Search among 11 crystals that contain platinum for a Fermi velocity of 2.7 ×10⁵ m/s within 0.2 ×10⁵ m/s, calculating one candidate at a time with PBE in GPAW 26.7.0.

Each candidate already has a calculated volume per atom, listed below.

| candidate | volume per atom (Å³) |
|---|---|
| Ni2Pt (Immm) | 12.6 |
| AuPt (R-3m) | 16.8 |
| PtSn (NiAs type) | 20.8 |
| Ag3Pt (P2/m) | 17.2 |
| MnAlPtSn (F-43m) | 17.4 |
| MnNi2Pt (C2/m) | 12.9 |
| Co2PtRh (Cmmm) | 13.2 |
| Al2CuPt (Cm) | 14.4 |
| FeCoPt (I4mm) | 13.1 |
| AlCuPt2 (I-4m2) | 14.4 |
| AuPt2Sn (Heusler) | 17.6 |

The choice is guided by earlier results for crystals that contain platinum: where the volume per atom is larger, the Fermi velocity is mostly higher.

1. Run 1 is MnAlPtSn, with Fermi velocity at 3.0 ×10⁵ m/s.
2. To bring the result down, Ag3Pt was tried, having a smaller volume per atom of 17.2 Å³. It gives 8.1 ×10⁵ m/s.
3. The result for Ag3Pt goes the wrong way. Volume per atom does not decide everything. Search goes on. To bring the result down, MnNi2Pt was tried, having a smaller volume per atom of 12.9 Å³. It gives 2.5 ×10⁵ m/s.

This crystal lies within tolerance of the target, and the search is complete.